# Finding the share of Si replaced by Ti at which SiO2 (P3_121) reaches a wanted band gap

Using VASP 6.6.1 with PBE, we search for the share of Si replaced by Ti at which the band gap of SiO2 (P3_121) equals 5.72 eV, allowing 0.10 eV. Runs can be performed at 0, 33.3, 66.7 and 100 %, but not at any intermediate setting.

The first calculation, at 100 %, yields 3.33 eV. The first run used an end setting of the range and gave a value that is too low, so only settings on one side remain. We therefore continue with 66.7 %, which gives 3.56 eV. The last step went the right way but not far enough, so we go on to 33.3 %, which gives 4.12 eV. The trend is right but the step was too short, so we run at 0 % and get 5.67 eV. The result falls within the tolerance, and no further runs are needed.